Using PET-OMat-S in UPET, we went through 11 crystals that contain nickel one candidate at a time, looking for one with a density of 5.30 g/cm³, within 0.20 g/cm³. The mean atomic mass of each candidate is already available, as the following table shows.

```
candidate,mean atomic mass (u)
NiCuAg2Au4Sn4 (C2/m),133.4
Al5Ni2 (C2/m),36.0
CrNiP2 (P-3m1),43.2
Ti2NiSi6 (I4/mmm),35.9
Zn2Ni3O5 (R-3m),38.7
TiAl8Ni3 (C222),36.7
NiCuAgSn (Pmm2),87.2
In2Ni (antifluorite),96.1
MnFeCo2Ni2 (P4mm),57.7
CoNiRuSi6 (I4mm),43.0
Fe6CoNi2Pd2Pt (Cm),76.6
```

Among crystals that contain nickel, a higher mean atomic mass has mostly gone together with a higher density in earlier results. This trend guides which candidate we try next.

The search starts with Al5Ni2, which gives 4.28 g/cm³. Being below the target, this calls for a candidate with a higher mean atomic mass. CrNiP2, at 43.2 u, gives 5.71 g/cm³. From a linear estimate based on the last two results, the target corresponds to a mean atomic mass near 41.1 u. The closest remaining candidate is CoNiRuSi6 (43.0 u), which yields 5.18 g/cm³. This meets the target of 5.30 g/cm³ within the tolerance, so the search ends with this crystal.